Search over pressure for a wanted mean nearest-neighbour distance in ZnPbTe2 (R-3m)

For ZnPbTe2 (R-3m), find the pressure that gives a mean nearest-neighbour distance of 2.988 Å, within 0.002 Å. Method r2SCAN, program VASP. Runs are possible only at 0, 0.5, 1 and 1.5 GPa.

First run at 0 GPa: 2.994 Å. Because pressure usually brings the atoms closer together and the current value is too high, 1 GPa is tried next. It gives 2.975 Å. A straight line through the last two results points to about 0.32 GPa. 0.5 GPa is the nearest setting and gives 2.984 Å. No setting meets the target. The target of 2.988 Å lies between the results for 0 GPa and 0.5 GPa, but neither is within tolerance. Closest is 0.5 GPa, with 2.984 Å. A straight line between the two results reaches the target at about 0.30 GPa.